At which biaxial strain in the (0001) plane does the volume per atom of Cd2HgSeS2 (P3m1) come to 27.85 Å³, within 0.04 Å³? This is determined by calculations with PBE in VASP. Calculations are restricted to the settings -0.8, 0, +0.8 and +1.6 %.

The first run, at 0 %, gives 27.61 Å³. The result so far is too low, and stretching a crystal usually gives it more volume. On that basis the search continues with +1.6 %, which returns 28.13 Å³. Fitting a straight line to the last two results puts the target near +0.74 %. A run at +0.8 %, the nearest available setting, yields 27.87 Å³. This agrees with the target within tolerance, which ends the search.